Among 10 crystals of space group Cmm2, I looked for one with a volume per atom of 27.209 Å³ within 0.600 Å³, calculating the volume per atom with rev-vdW-DF2 in VASP 6.6.1 for one candidate at a time.

I list below the mean atomic mass of each candidate, which is known in advance.

| candidate | mean atomic mass (u) |
|---|---|
| CdSn5Se6 | 98.3 |
| AlBP2 | 24.9 |
| B2PN | 16.7 |
| Al2Ga2Sb3P | 73.7 |
| Ga7InN8 | 44.7 |
| AlBN2 | 16.5 |
| Mg5CdS6 | 35.5 |
| AlBAs2 | 46.9 |
| CdSn5O6 | 66.8 |
| InBN2 | 38.4 |

The choice of candidates was guided by earlier results for crystals of space group Cmm2, in which a higher mean atomic mass was mostly accompanied by a larger volume per atom.

1. I started the search with CdSn5O6, whose volume per atom came out as 17.349 Å³.
2. This is too low, so I turned to a crystal with a higher mean atomic mass: CdSn5Se6, whose mean atomic mass is 98.3 u. It gave 27.500 Å³.

The crystal thus meets the criterion, and the search was complete after two runs.